We look for a crystal with an elastic constant C11 of 97 GPa, give or take 20 GPa, among 11 crystals of space group R-3m. Each candidate is calculated in turn with PET-OMAD-S in UPET.

The candidates and their mean nearest-neighbour distance, as known from earlier calculations, are these:

```
candidate   mean nearest-neighbour distance (Å)
MgCN2                                    1.4708
TiTaAl2Ru4                               2.6126
TlBiTe2                                  3.1837
InTlS2                                   2.7684
CdPb3Te4                                 3.1433
ScAl2GaN4                                2.0812
Hf3Si3N8                                 1.8868
Mg4ZnSb                                  2.7494
CuAg3Ru4                                 2.6761
Hf2AgN3                                  2.1169
Y2ScAlN4                                 2.2551
```

In crystals of space group R-3m, as earlier results show, the elastic constant C11 mostly decreases as the mean nearest-neighbour distance becomes larger. This served as our guide in the search.

For TiTaAl2Ru4, the first candidate, the calculated elastic constant C11 is 369 GPa. Too high, so we move to a larger mean nearest-neighbour distance. The candidate TlBiTe2 has 3.1837 Å and gives 61 GPa. A linear estimate from the last two results gives a mean nearest-neighbour distance of about 3.1169 Å. The closest remaining candidate is CdPb3Te4, at 3.1433 Å. It gives 62 GPa. To bring the value up, we take InTlS2, which has a smaller mean nearest-neighbour distance (2.7684 Å). This gives 88 GPa. Since this crystal meets the target, we stop here.